Finding a crystal with a wanted net spin moment per atom among crystals of space group P2_1

The task is to find which of 12 crystals of space group P2_1 comes to a net spin moment per atom of 0.157 μB, allowing 0.020 μB. The candidates are calculated with PBEsol in the unnamed code, one at a time.

The volume per atom of each candidate is already known from earlier calculations and is listed in the table below.

| candidate | volume per atom (Å³) |
|---|---|
| NbMnSn2 | 18.65 |
| NbMnGe2 | 15.01 |
| MnReGe2 | 13.76 |
| HfVO4 | 10.14 |
| FeMoSi2 | 12.57 |
| MnGaFeAs | 12.57 |
| Fe2SiGe | 11.45 |
| AlCo2Si | 11.15 |
| CoRuSi2 | 11.87 |
| Mn2SiGe | 11.82 |
| CoRuSiGe | 12.55 |
| NbMnSi2 | 13.61 |

For crystals of space group P2_1, previous calculations suggest that a larger volume per atom usually goes together with a larger net spin moment per atom. The search made use of this trend. For the first candidate, CoRuSiGe, the calculated net spin moment per atom is 0.218 μB. This is too high, so the next candidate has a smaller volume per atom: CoRuSi2, with 11.87 Å³. It gives 0.187 μB. A linear estimate points to a volume per atom of about 11.21 Å³. Among the remaining crystals, AlCo2Si is closest (11.15 Å³). For it, 0.220 μB is found. The result for AlCo2Si does not follow the rule of thumb and lies further from the target. This means that other things besides the volume per atom play a part, and the search goes on. Since the result is above the target, a crystal with a smaller volume per atom is chosen next. This is HfVO4, whose volume per atom is 10.14 Å³, and it gives 0.167 μB. This is within the tolerance of the target, so this crystal is the one that was looked for.